The aim is to find the share of As replaced by P at which the Poisson's ratio of InAs (zinc blende) reaches 0.346, to within 0.003. This is answered with GFN1-xTB calculations in tblite. It should be borne in mind that the workflow permits runs at 0, 25, 50, 75 and 100 % alone.

At 75 %, the starting point, the result is 0.361. That is too high, but which way to go is not yet known from one run. A trial at 25 % gives 0.396. A straight line through the last two runs reaches the target at about 96 %. The nearest available setting is 100 %, which gives 0.347. The result is within tolerance, which concludes the search.